**The biaxial strain in the (11-20) plane at which AgBiSe2 (R-3m) reaches the target in-plane stress**

The aim is to find the biaxial strain in the (11-20) plane at which AgBiSe2 (R-3m) has an in-plane stress of −1.8 GPa, to within 0.2 GPa. Each run uses SevenNet-0 in SevenNet. The accessible settings are limited to -2.4, -1.2, +1.2 and +2.4 %.

The first run, at +2.4 %, gives 1.5 GPa. So far the result is too high. It is known that more stretching needs more tensile stress. The search therefore moves to −1.2 %, which gives −0.8 GPa.

A straight line through the last two runs reaches the target at about −2.8 %. The nearest available setting is −2.4 %, which gives −1.7 GPa. This meets the tolerance. The search is complete.

Below, the same runs appear in tabular form, earliest first.

```
strain (%)  in-plane stress (GPa)
2.4                           1.5
−1.2                         −0.8
−2.4                         −1.7
```